Target: a band gap of 0.693 eV, tolerance 0.100 eV, among 16 crystals that contain indium. The calculations use HSE06@PBE in GPAW and treat one candidate at a time. A prior relaxation with PBE supplies the structures used here. The mean atomic mass of each candidate, known beforehand, appears below.

```
candidate           mean atomic mass (u)
In2TeS (P2/m)                       97.3
Na2In2GeS6 (Cc)                     49.1
InBiF4 (P2_1)                       66.6
AlGaIn2O6 (P-6m2)                   42.2
YInSiGeO7 (P1)                      37.9
CsInCl2 (Cmcm)                      79.7
Y3Al2InN6 (P3m1)                    43.3
AlGa3In4N8 (P-4)                    50.5
Ca2TaInO6 (P4/mmm)                  47.2
Ga5InN6 (R3)                        45.6
GaIn2AsP2 (P3m1)                    72.7
GaInAsP (Pc)                        72.6
YGa2InN4 (Cm)                       49.9
GaInAsP (Pmm2)                      72.6
Lu2In3N5 (Immm)                     76.4
LiInO2 (Cmmm)                       38.4
```

In crystals that contain indium, a higher mean atomic mass usually comes with a smaller band gap, according to earlier results. The search relies on this.

We start with AlGaIn2O6. Its band gap comes out as 3.203 eV. Since the value is too high, we choose CsInCl2, whose mean atomic mass is higher at 79.7 u. Its result is 2.669 eV. That is too high, so the next candidate has a higher mean atomic mass: In2TeS, at 97.3 u. It gives 0.784 eV. That is within the tolerance, so this crystal is the one sought. The search stops here.